**Locating a prescribed formation energy among crystals of three elements**

This section reports on a search among 11 crystals of three elements for one with a formation energy of -3.4146 eV/atom, with a tolerance of 0.1000 eV/atom. Each candidate is calculated in turn with MACE-MPA-0 in MACE.

For each candidate, the mean nearest-neighbour distance has been determined in earlier calculations. These values are as follows.

```json
[
  {"candidate": "LaAlO3", "structure": "cubic perovskite", "mean nearest-neighbour distance (Å)": 2.0653},
  {"candidate": "WSiGe", "structure": "Cmmm", "mean nearest-neighbour distance (Å)": 2.6309},
  {"candidate": "AlInBi2", "structure": "R-3m", "mean nearest-neighbour distance (Å)": 3.0158},
  {"candidate": "Ta4WMo5", "structure": "P4/mmm", "mean nearest-neighbour distance (Å)": 2.7783},
  {"candidate": "Al3Ni2Ag3", "structure": "P4mm", "mean nearest-neighbour distance (Å)": 2.6080},
  {"candidate": "Eu3In4Pt4", "structure": "I-43m", "mean nearest-neighbour distance (Å)": 2.8057},
  {"candidate": "BaZrO3", "structure": "I4/mcm", "mean nearest-neighbour distance (Å)": 2.2864},
  {"candidate": "GaIn2Te3", "structure": "Immm", "mean nearest-neighbour distance (Å)": 3.0735},
  {"candidate": "Zr5Al2C3", "structure": "R-3m", "mean nearest-neighbour distance (Å)": 2.4397},
  {"candidate": "TiNiSi2", "structure": "Pmn2_1", "mean nearest-neighbour distance (Å)": 2.4259},
  {"candidate": "YGa5Co", "structure": "P4/mmm", "mean nearest-neighbour distance (Å)": 2.6262}
]
```

Within crystals of three elements, earlier results suggest that the formation energy is mostly higher where the mean nearest-neighbour distance is larger. The candidates are chosen with this in mind.

The search started from Eu3In4Pt4, for which the calculated formation energy is -0.6559 eV/atom.

Because the result is too high, a candidate with a smaller mean nearest-neighbour distance followed, namely LaAlO3 with 2.0653 Å. The calculated value is -3.4590 eV/atom.

As this agrees with the target of -3.4146 eV/atom, the crystal in question is the one sought, found after two runs.